# Selection by Young's modulus from crystals that contain lutetium

The task in this entry is to find, among 10 crystals that contain lutetium, one whose Young's modulus is 84.3 GPa within 5.0 GPa. Each candidate is calculated separately with PET-OMat-S in UPET.

The volume per atom of each candidate is known from earlier calculations and is listed below.

| candidate | structure | volume per atom (Å³) |
|---|---|---|
| LuSc3Os8 | P3m1 | 17.0 |
| LuInCo2 | Pmma | 17.3 |
| LuNbMo4 | F-43m | 18.2 |
| Lu5Sn3 | P6_3/mcm | 26.5 |
| SrLuFe2O5 | P4/mmm | 12.6 |
| LuScAl4O8 | C2/m | 11.2 |
| LuPtBi | half-Heusler | 24.7 |
| LuHg | CsCl type | 24.2 |
| Lu3InN4 | P4/mmm | 13.4 |
| Ba2LuNbO6 | Fm-3m | 15.1 |

Among crystals that contain lutetium, a larger volume per atom has mostly gone with a lower Young's modulus in earlier results. I let this guide which candidate to try.

Beginning with LuSc3Os8, I get 169.5 GPa.

That is too high, so I turn to a crystal with a larger volume per atom: LuHg, whose volume per atom is 24.2 Å³. It gives 78.3 GPa.

Since the result lies below the target, I choose a candidate with a smaller volume per atom. It is LuNbMo4 (18.2 Å³), and the result is 140.3 GPa.

The search ends without a match. From the results so far and the rule that guided the search, the wanted crystal should have a volume per atom between 18.2 Å³ and 24.2 Å³, but none of the untried candidates falls in that range. The closest result was that of LuHg, at 78.3 GPa.